### Searching among crystals of space group P4_2/mnm for a target volume per atom

Which of 12 crystals of space group P4_2/mnm has a volume per atom of 35.6 Å³, within 1.0 Å³? To answer this, the volume per atom was calculated one candidate at a time using PBE in VASP 6.6.1.

The table below lists the known mean atomic mass of all the candidates.

```
candidate  mean atomic mass (u)
SiO2                         20
GaSi2S2                      38
Si2Ge3                       55
Ho2Sb2N                     117
BN                           12
GaN                          42
IrO2                         75
Ho2O                        115
ZnS                          49
AlN                          20
Rb2Si                        66
CdTe                        120
```

Earlier results for crystals of space group P4_2/mnm show that those with a higher mean atomic mass mostly also have a larger volume per atom, and this trend was used to guide the choice of candidates.

The search begins with CdTe, for which the calculation gives 38.3 Å³.

As this is too high, a crystal with a lower mean atomic mass was needed, so Ho2O (mean atomic mass of 115 u) came next and gave 19.5 Å³.

The result is too low, which points to a higher mean atomic mass. The next candidate is therefore Ho2Sb2N, with a mean atomic mass of 117 u, and it gives 35.7 Å³.

This meets the target of 35.6 Å³ within the tolerance, so the search ends with this crystal after three runs.